The biaxial strain in the (100) plane that gives Ge4Sn4Te7Se (Cm) a chosen volume per atom

At which biaxial strain in the (100) plane does the volume per atom of Ge4Sn4Te7Se (Cm) reach 28.604 Å³? A deviation of 0.030 Å³ is allowed. The runs use PBEsol in SIESTA 5.4.2. The settings at which a calculation may be performed are restricted to -2.25, -1.5, -0.75 and 0 %.

At 0 %, the first run yields 28.798 Å³. So far the result was too high. It is known that stretching a crystal usually gives it more volume. That pointed to -1.5 % as the next setting. The run gave 28.439 Å³.

A linear estimate puts the target near -0.81 %. The nearest setting available is -0.75 %. There the result is 28.618 Å³. This result is within the tolerance. In total the search used three runs.